**Matching a required Debye temperature within crystals that contain silver**

The aim is to find which of 11 crystals that contain silver has a Debye temperature of 263 K, to within 6 K. The Debye temperature is calculated for one candidate at a time with PET-OMAD-S in UPET 0.3.1.

The candidates and their volume per atom, taken from earlier calculations, are shown below.

\begin{tabular}{lr}
\hline
candidate & volume per atom (Å³) \\
\hline
K4AlAgSn2 (C2/m) & 34.282 \\
AgInTe2 (I-42d) & 33.160 \\
RbAg3Cl4 (Pm-3m) & 23.481 \\
AgMo (Cmmm) & 15.726 \\
Nb3Ag (Fm-3m) & 17.270 \\
NaAgCl2 (P-3m1) & 21.067 \\
Mg4NiAg3Sb4 (P-43m) & 21.393 \\
CuAgHgPbS4 (I-4) & 23.079 \\
AgCl (rock salt) & 20.190 \\
Y3ZnAg2 (P-3m1) & 22.625 \\
V4AgBiO12 (P-1) & 14.874 \\
\hline
\end{tabular}

For crystals that contain silver, previous results suggest that the Debye temperature is mostly lower when the volume per atom is larger, and the candidates are chosen with this in mind.

The first candidate is CuAgHgPbS4, with a Debye temperature of 187 K.

The value is below the target. The next candidate has a smaller volume per atom: V4AgBiO12, at 14.874 Å³, which gives 322 K.

On a linear estimate, the target corresponds to a volume per atom near 18.460 Å³. Among the remaining crystals Nb3Ag is closest, at 17.270 Å³, and its result is 255 K.

A straight line through the last two results puts the target at a volume per atom of about 16.984 Å³. Of the candidates left, AgMo comes nearest (15.726 Å³), and it gives 314 K.

Search closed after four runs. On the evidence gathered, the wanted volume per atom should lie between 15.726 Å³ and 17.270 Å³. None of the candidates not yet calculated falls in that window. Of those calculated, Nb3Ag came nearest, at 255 K.